Target density for TiTaPd2Si4 (Pm): search over pressure

For TiTaPd2Si4 (Pm), the pressure giving a density of 7.77 g/cm³ within 0.03 g/cm³ is located by calculations with r2SCAN in the unnamed code. Calculations are available only at the following settings: 0, 2.5, 5 and 10 GPa.

At 0 GPa, the first run yields 7.61 g/cm³.
It is known that pressure raises the density. As the value was too low, the search moved to 2.5 GPa, and the result was 7.75 g/cm³.
This meets the target within the tolerance. In total, two runs were needed.